Our aim is a minimum direct gap of 2.339 eV for Cs2SnBrCl5 (I4mm), within 0.020 eV. The setting to vary is the thickness of a film with (100) faces, and each run is a PBEsol calculation in VASP 6.6.1. Runs can be done at 3.7, 7.4, 11.1 and 14.8 Å, but not at any setting in between or beyond.

The first run, at 3.7 Å, gives 2.837 eV.

The first run used the setting at one end of the range, and its value came out too high. That leaves only settings on one side, so the next run uses 11.1 Å. It gives 2.404 eV.

That moved in the right direction without getting there, so we go on to 14.8 Å and get 2.340 eV.

That falls close enough to 2.339 eV, and the search is done.